We want to find, among 15 crystals that contain carbon, one with a volume per atom of 11.92 Å³, give or take 0.50 Å³. Candidates are calculated one after another with HISS in the unnamed plane-wave code. Below, each candidate is listed with its known mean atomic mass.

| candidate | structure | mean atomic mass (u) |
|---|---|---|
| TaC | rock salt | 96.48 |
| Ga4C3 | R-3m | 44.99 |
| Y2C | R-3m | 63.27 |
| Lu2C | R-3m | 120.65 |
| ZrTa2SiC4 | P3m1 | 66.16 |
| Ti3C2N | I4/mmm | 30.27 |
| MoC | P6_3/mmc | 53.98 |
| Hf6Ta2Si2GeC | C2 | 131.14 |
| Hf3C2N | I4/mmm | 95.58 |
| Ti2VC3 | Immm | 30.45 |
| Ta3VC4 | Pm-3m | 80.23 |
| Co4BC | Fdd2 | 43.09 |
| HfTa2SiC4 | P3m1 | 77.06 |
| HfTi2C3 | Immm | 51.71 |
| Ti2TaC3 | Immm | 52.12 |

Previous results for crystals that contain carbon point to a trend: a higher mean atomic mass mostly comes with a larger volume per atom. The search follows this trend.

The search begins with Co4BC, giving 8.71 Å³.

Since the value is too low, a crystal with a higher mean atomic mass comes next. That is Y2C, at 63.27 u, and it yields 23.05 Å³.

The last two results, taken on a straight line, reach the target at a mean atomic mass of approximately 47.61 u. The candidate closest to this value is Ga4C3 (44.99 u), for which the result is 12.07 Å³.

This is the crystal we were looking for, so the search ends here.